Among 10 crystals of space group P3m1 that contain carbon, we are looking for a minimum optical phonon frequency of 63.7 cm⁻¹, within 3.0 cm⁻¹, calculating one candidate after another with r2SCAN in the unnamed code.

From previous calculations we know the bulk modulus for every candidate. Here they are:

```
candidate   bulk modulus (GPa)
TiTa3Al2C2               193.7
VSiC2                    218.4
Zr2HfC2N                 244.5
TiAl2Mo3C2               190.0
Nb2WCN2                  347.2
Zr2MoC2N                 259.9
TaWC                     300.2
Hf2TiC2N                 255.1
Zr3HfAl2C2               134.1
HfNbCN                   284.4
```

In earlier results for crystals of space group P3m1 that contain carbon, those with a higher bulk modulus have tended to show a higher minimum optical phonon frequency, and we use that to choose the next candidate.

First up is TiAl2Mo3C2, with a minimum optical phonon frequency of 85.5 cm⁻¹. To bring the value down to the target, we chose a crystal with a lower bulk modulus, namely Zr3HfAl2C2 at 134.1 GPa. The result is 64.7 cm⁻¹. This is the one we were looking for, found after two runs.